Matching a required mean nearest-neighbour distance within crystals of three elements

Out of 12 crystals of three elements, I want one whose mean nearest-neighbour distance comes to 2.647 Å within 0.040 Å. The calculations use vdW-DF-cx in SIESTA 5.4.2, and I do them for one candidate at a time. The mean atomic mass is already known for every candidate and is listed below.

| candidate | structure | mean atomic mass (u) |
|---|---|---|
| AlGa2As3 | I-4m2 | 65.2 |
| YCBr | C2/m | 60.3 |
| AlIn2P3 | P-3m1 | 58.3 |
| W2MoO9 | Cmmm | 50.6 |
| InSbTe3 | Cm | 123.9 |
| LiPtF6 | R-3 | 39.5 |
| AlCuTe2 | I-42d | 86.4 |
| HfTiN | Pmn2_1 | 80.1 |
| SnPbTe2 | P4/mmm | 145.3 |
| TiNiGe | Pnma | 59.7 |
| Mo2SeS3 | Cm | 61.2 |
| NbRhPb | half-Heusler | 134.3 |

My choice follows a trend from earlier results for crystals of three elements: a higher mean atomic mass mostly means a larger mean nearest-neighbour distance.

For SnPbTe2, the first candidate, I get 3.220 Å.

Above the target, so next comes AlCuTe2, whose mean atomic mass is lower at 86.4 u. It gives 2.611 Å.

That is within tolerance of the target, so this is the crystal the search was for.